**Tuning the band gap of Na2PtO2 (Immm) by biaxial strain in the (001) plane**

This entry determines the biaxial strain in the (001) plane at which the band gap of Na2PtO2 (Immm) reaches 1.290 eV, within 0.003 eV, using LDA calculations in GPAW. Structural relaxation preceded these calculations and was done with PBE. Of all possible settings, only -2.4, -1.2, 0, +1.2 and +2.4 % are covered by calculations.

The search begins at -1.2 %, with a result of 1.284 eV. The result falls short of the target. To find the direction, a second run follows at +1.2 % and yields 1.178 eV. Since the result moved the wrong way, -2.4 %, on the opposite side, is tried next and gives 1.301 eV. Between -2.4 % and -1.2 %, which are neighbours among the available settings, the result passes through 1.290 eV, yet neither run lands within the tolerance. The search ends with -1.2 % as the closest, at 1.284 eV. Interpolating linearly gives about -1.6 %.